**Finding the biaxial strain in the (001) plane at which ZrO2 (P4_2/nmc) reaches a target density**

At which biaxial strain in the (001) plane does the density of ZrO2 (P4_2/nmc) reach 6.27 g/cm³, within 0.02 g/cm³? Calculations with PBEsol in VASP 6.6.1 answer this. Calculations can be done at -2.4, -1.2, 0, +1.2 and +2.4 % and at no other setting.

The first run, at +2.4 %, gives 5.91 g/cm³. It is known that stretching a crystal usually lowers its density. With the current value too low, the search continues at +1.2 %, which yields 6.03 g/cm³. A straight line through the last two runs reaches the target at about −1.2 %. The nearest setting available is −1.2 %, which gives 6.26 g/cm³. This agrees with 6.27 g/cm³ to within the tolerance, and the search is complete.